Which of the crystals of space group R3m has the required minimum direct gap

Target: a minimum direct gap of 2.3 eV, within 0.1 eV, among 9 crystals of space group R3m. Candidates were calculated one by one with rSCAN in VASP.

For each candidate, the formation energy from earlier calculations is as follows:

| candidate | formation energy (eV/atom) |
|---|---|
| GeTe | −0.0343 |
| Cd5Se4S | −0.7491 |
| MgZnO2 | −2.2974 |
| Tl3AsO3 | −0.9565 |
| ZrSiC2 | −0.0967 |
| TiSiC2 | −0.2210 |
| Al3In2As3P2 | −0.5285 |
| Al2GaInSb4 | −0.2365 |
| Tl3AsS3 | −0.3990 |

Among earlier results for crystals of space group R3m, those with a higher formation energy mostly have a smaller minimum direct gap, which guides the choice here.

1. First up is GeTe: its minimum direct gap comes out at 0.9 eV.
2. The value is too low, so the next candidate, MgZnO2, has a lower formation energy (−2.2974 eV/atom). It yields 2.2 eV.

This is the crystal sought, so the search ends here.